At which share of Se replaced by S does Bi2Te2Se (single layer) attain a lattice parameter a of 4.2327 Å (tolerance 0.0020 Å)? This is addressed with PBEsol calculations performed in VASP. Calculations are available only at the following settings: 0, 33.3, 66.7 and 100 %.

Starting at 0 %, the calculation returns 4.2644 Å. With the first result, obtained at the end of the range, exceeding the target, the remaining candidates all lie on one side. 66.7 % follows and yields 4.2335 Å. The target of 4.2327 Å is thus reached within tolerance after two runs.